Goal: find the pressure at which the electron mean free path at 300 K of Pt2Si (I4/mmm) reaches 37.3 nm, within 0.1 nm. Calculations with PBEsol in the unnamed plane-wave code answer this. We can run at 0, 1.5, 3 and 6 GPa, nothing in between.

First run at 0 GPa gives 35.9 nm.

Since the first run was at the end of the range and already came out too low, the search can move in one direction only. 3 GPa gives 37.3 nm. The search ends with this run, as the result lies within the tolerance.